# Pressure required for a target change in volume per atom in Ti2PN (P4/mmm)

This memo describes a search for the pressure at which Ti2PN (P4/mmm) has a change in volume per atom of -4.6 %, within 0.2 %. Each run is a calculation with PBE in CP2K 2026.2. Calculations can be run only at the following settings: 3, 6, 9 and 12 GPa.

At 3 GPa, the first calculation gives -1.7 %. The starting setting sat at the edge of what is available, and the value it produced is too high. That leaves only settings on one side. Running 6 GPa next gives -3.2 %. A linear estimate from the last two runs puts the target at about 8.8 GPa. We run the nearest available setting, 9 GPa, and get -4.6 %. That result is close enough to -4.6 %, and the search stops.